The task is to find, among 12 crystals that contain magnesium, a crystal whose band gap is 2.829 eV to within 0.100 eV. Candidates are computed one by one with LDA in FLEUR. We take the structures as relaxed with PBEsol, a separate method from the one behind the tabulated values.

The mean atomic mass is already known for every candidate and is listed below.

```
candidate              mean atomic mass (u)
Mg3Al (Cu3Au type)                    24.97
SrMg2As2 (P-3m1)                      57.21
Mg5ZnO6 (Cmmm)                        23.57
MgCd3Ag4 (Im-3m)                      99.13
MgSiSb2 (I-42d)                       73.98
MgTe (wurtzite)                       75.95
SrMg2O3 (Immm)                        30.70
Na2MgZnAs2 (P-4m2)                    47.58
MgNiBi (half-Heusler)                 97.33
MgZnSi2S6 (P1)                        33.82
Na4MgAu (I422)                        52.21
MgH2 (rutile)                          8.77
```

Among crystals that contain magnesium, a higher mean atomic mass has mostly gone together with a smaller band gap in earlier results, and we use this to choose.

We start with MgCd3Ag4, whose band gap comes out as 0.000 eV. Too low. The next candidate, MgZnSi2S6, has a lower mean atomic mass (33.82 u) and gives 2.461 eV. A straight line through the last two results puts the target at a mean atomic mass of about 24.05 u. Of the candidates left, Mg5ZnO6 comes nearest (23.57 u), and it gives 2.797 eV. That matches 2.829 eV within the tolerance, so this crystal is the one sought, found after three runs.